The question addressed here is at which thickness of a film with (010) faces the density of states near the Fermi level of TiNbB2 (Amm2) equals 0.75 states/eV per atom to within 0.02 states/eV per atom. Calculations with LDA in SIESTA 5.4.2 are used to answer it. The crystal structures had been relaxed beforehand with PBE. The available runs are restricted to the settings 4.9, 6.6, 8.2 and 9.9 Å.

A first calculation at 9.9 Å gives 0.65 states/eV per atom.

Because the initial run was made at the extreme setting and its value was too low, the search could continue in one direction only. At 6.6 Å the value is 0.79 states/eV per atom.

The target lies between the results at 6.6 Å and 9.9 Å, so the next run is at 8.2 Å, between the two. It gives 0.74 states/eV per atom.

The value is within the tolerance of the target, so the search stops here, after three runs in total.